Sought: the biaxial strain in the (0001) plane that gives NbN (NiAs type) a strain normal to the plane of -0.385 %, within 0.050 %. All runs were made with PBE in SIESTA. No settings other than -1, -0.5, +0.5 and +1 % were considered in the calculations.

The value obtained in the first run, at +1 %, is -0.543 %.

The next run used +0.5 %, which gave -0.276 %. This setting was chosen on the side indicated by physics, since a crystal that is stretched in a plane usually gets thinner across it and the preceding value was too low.

The closest result, -0.276 %, was obtained with +0.5 %, but it lies outside the tolerance, as does the result for the other neighbouring setting. Of the two settings, +0.5 % and +1 %, neither reaches -0.385 %, which lies between their results. Linear interpolation gives about +0.70 %.